## Screening crystals that contain scandium for a target minimum direct gap

The task is to find which of 13 crystals that contain scandium has a minimum direct gap of 1.187 eV, within 0.100 eV. We shall calculate the minimum direct gap with PBE in VASP 6.6.1, taking one candidate after another. The table below lists the mean nearest-neighbour distance of each candidate, taken from earlier calculations.

```
candidate       structure  mean nearest-neighbour distance (Å)
Y3Sc2GaN6            P3m1                               2.3212
ScNiBi       half-Heusler                               2.7117
Sr4ScNbS8            C2/m                               2.6001
RbScF4             P4/mbm                               2.2048
ScAgTeS                P1                               2.5720
YScO3                P2/m                               2.1503
ScCuS2              I-42d                               2.3703
YScAlN3              Imm2                               2.1685
Sc4In3N7              R3m                               2.2867
LuScAlGaO6             Cm                               1.9310
Sc7InN8              P2/m                               2.2501
ScGaBi2O6              R3                               2.0749
Sc3Al3In2N8            Pm                               1.9903
```

In earlier results for crystals that contain scandium, the mean nearest-neighbour distance and the minimum direct gap mostly move in opposite directions, with a larger mean nearest-neighbour distance going with a smaller minimum direct gap. This tells us which candidate to pick. Our first calculation is for Sc4In3N7, and it gives 1.399 eV. That is too high, so we pick a crystal with a larger mean nearest-neighbour distance: ScCuS2, whose mean nearest-neighbour distance is 2.3703 Å. It gives 1.373 eV. Since the value is too high, we look for a larger mean nearest-neighbour distance. ScAgTeS has 2.5720 Å, and its result is 1.284 eV. That falls within the tolerance, so the search among the crystals is complete.